Using r2SCAN in VASP 6.6.1, I search for the share of O replaced by P that gives BeO (wurtzite) a lattice parameter a of 2.743 Å, with a tolerance of 0.003 Å. The workflow only runs at a fixed set of settings, so I can choose among 0, 2.78, 4.17 and 6.25 % and no other values.

The run at 2.78 % comes first and gives 2.720 Å. The value is below the target. With a single run I cannot tell which direction raises it, so I try 4.17 % next and get 2.731 Å. A linear estimate from the last two runs puts the target near 5.7 %, so I run at 6.25 %, the closest setting available. It gives 2.744 Å. With that, the target is met and no further runs are needed.

I collect all of the runs in the following table, in the order in which they were made.

```
share replaced (%)  a (Å)
2.78                2.720
4.17                2.731
6.25                2.744
```